Target: a longitudinal speed of sound of 5.7 km/s, within 0.1 km/s. Candidates: 8 crystals of space group P-62m. Method: PET-OMat-S in UPET, one crystal per run.

For each candidate the mean atomic mass is known in advance. The values are as follows.

```
candidate,mean atomic mass (u)
YMgPt,102.76
TiTaSi,85.63
Hf3Co3SiGe2,98.40
HfTiSi,84.81
TiMoGe,72.15
Zr3Co3SiGe2,69.31
Ti3Nb3SiGe2,66.18
Ti3Co3SiGe2,54.86
```

Among crystals of space group P-62m, a higher mean atomic mass has mostly gone with a lower longitudinal speed of sound in earlier results, and this guides which candidate to try next.

First up is HfTiSi, with a calculated longitudinal speed of sound of 5.4 km/s.

Since the value is too low, the next choice is TiMoGe, whose mean atomic mass of 72.15 u is lower. It yields 5.8 km/s.

That meets the requirement, and this crystal is the one the search was after. The search took two runs.